The question was which of these 13 crystals of space group P-62m has a bulk modulus of 209 GPa, give or take 10 GPa. I ran the candidates one by one with PET-OMAD-S in UPET.

These are the mean nearest-neighbour distances from earlier calculations, one per candidate.

| candidate | mean nearest-neighbour distance (Å) |
|---|---|
| PdMoGe | 2.49 |
| Mg4PBr5 | 2.57 |
| NaMg5 | 3.19 |
| PdWGe | 2.48 |
| Pd5Mo | 2.71 |
| Zn3Cu2Au7 | 2.72 |
| NaSrP | 2.99 |
| NaCaP | 2.88 |
| BaI2 | 3.51 |
| CaHgAs | 2.91 |
| TaNb5N6 | 2.19 |
| NbAlWN3 | 1.96 |
| Hf3Sb2S3 | 2.60 |

For crystals of space group P-62m, earlier results show a clear trend. A larger mean nearest-neighbour distance usually means a lower bulk modulus. So I picked candidates with that in mind.

1. First up was NaCaP. The result was 43 GPa.
2. That is too low, so I picked a crystal with a smaller mean nearest-neighbour distance: TaNb5N6, at 2.19 Å. It gave 298 GPa.
3. A straight line through the last two results puts the target at a mean nearest-neighbour distance of about 2.43 Å. Of those left, PdWGe comes nearest, at 2.48 Å. It gave 228 GPa.
4. Drawing a straight line through the last two points gives a mean nearest-neighbour distance of roughly 2.56 Å. Mg4PBr5, at 2.57 Å, is the nearest one left. It gave 30 GPa.
5. The result was below the target. So I went to a smaller mean nearest-neighbour distance and chose PdMoGe (2.49 Å). That gave 208 GPa.

This one fits, so I stopped here.